Searching crystals of three elements for a target band gap

We search 13 crystals of three elements for a band gap of 1.499 eV within 0.200 eV, computing one candidate at a time with G0W0@PBE in ABINIT 10.8.3. The structures come from an earlier relaxation with r2SCAN+D3(BJ), not with the method used here. The table gives the mean atomic mass, already known, for every candidate.

```
candidate        mean atomic mass (u)
HfSnSe4 (P-3m1)                   102
BiTeCl (P6_3mc)                   124
MgZnCl4 (P-4m2)                    39
MoTeS (P6_3mc)                     85
HfTiS4 (P3m1)                      59
ZrSnSe4 (P-3m1)                    88
HfPtS4 (P2/m)                      84
WTeS (P6_3mc)                     114
HfSnS4 (P3m1)                      71
CdH2O2 (P-3m1)                     29
ZrPtS4 (P2/m)                      69
ZnH2O2 (P-3m1)                     20
ZrSnS4 (P-3m1)                     56
```

The choice follows a trend from earlier results for crystals of three elements. Where the mean atomic mass is higher, the band gap is mostly smaller. First you compute ZrSnSe4 and get 0.921 eV. That is too low, so the next candidate has a lower mean atomic mass: HfPtS4, with 84 u. It gives 1.492 eV. That matches the target of 1.499 eV, and the search ends after two runs.